Adjusting biaxial strain in the (001) plane to reach a target minimum direct gap in HgI2 (P4_2/nmc)

At which biaxial strain in the (001) plane does HgI2 (P4_2/nmc) have a minimum direct gap of 1.113 eV, to within 0.007 eV? Calculations with PBE+D3(BJ) in VASP 6.6.1 are used to answer this. For now, the runs are limited to the settings -2.4, -1.2, 0, +1.2 and +2.4 %.

A first run at +1.2 % comes out at 1.021 eV. Next comes +2.4 %, because the value is too low and one run alone does not tell which way to go. This gives 0.978 eV. The linear estimate through the last two points is about -1.4 %. At -1.2 %, the nearest setting available, the result is 1.087 eV. Following a linear estimate from the last two results, the target lies near -2.1 %, so the next run is at -2.4 %. It gives 1.108 eV. That is close enough to 1.113 eV, and the search stops after four runs.